This search looks for the biaxial strain in the (100) plane that brings the density of GaFe2Co3 (P4/mmm) to 8.655 g/cm³ (tolerance 0.020 g/cm³). Calculations use PBEsol in VASP 6.6.1. The available settings are limited to -3, -1.5, 0, +1.5 and +3 %, and the answer must be sought among these.

We started at 0 % and got 8.893 g/cm³.
The value so far is too high. Since stretching a crystal usually lowers its density, the next run uses +3 %, which gives 8.669 g/cm³.
That is within the tolerance, so the search stops here after two runs.